Among 13 crystals of space group P4/nmm, the one with a net spin moment per atom of 1.46 μB, within 0.06 μB, is sought. The net spin moment per atom is calculated for one candidate at a time with PBEsol in GPAW 26.7.0. The following table lists the volume per atom of the candidates as determined in earlier calculations.

| candidate | volume per atom (Å³) |
|---|---|
| Fe2As | 12.411 |
| CsVSb | 35.971 |
| KMnBi | 29.310 |
| KMnAs | 23.227 |
| MnFe | 10.837 |
| FeRu | 12.194 |
| LaFeBiO | 20.343 |
| KMnP | 25.841 |
| MnAlPb | 18.094 |
| CoPdGe | 13.286 |
| Co2As | 11.843 |
| Mn2As | 13.165 |
| KMnSb | 27.337 |

For crystals of space group P4/nmm, a larger volume per atom has been found in earlier results to go mostly with a smaller net spin moment per atom, and the selection was guided accordingly.

1. The calculation for LaFeBiO, chosen as the first candidate, gives 0.62 μB.
2. A crystal with a smaller volume per atom is required because the result lies below the target. MnFe, with a volume per atom of 10.837 Å³, is calculated next and gives 1.48 μB.

This is within the tolerance of the target, 1.46 μB, and this crystal is therefore identified as the one sought. The search ended after two runs.